At which pressure does the lattice parameter a of WMoSe2S2 (R3m) come to 3.193 Å, within 0.001 Å? I answered this with calculations using PBE+D3(BJ) in VASP. Only 0, 1, 2 and 3 GPa can be used as settings.

I started at 0 GPa, which gives 3.218 Å. I found the value to be too high. As pressure usually shortens the lattice parameters, the next setting to try was 1 GPa, and it gave 3.209 Å. A straight line through the last two runs reaches the target at about 2.8 GPa. The nearest available setting is 3 GPa, which gives 3.193 Å. The value is within the tolerance, so the search was complete after three runs.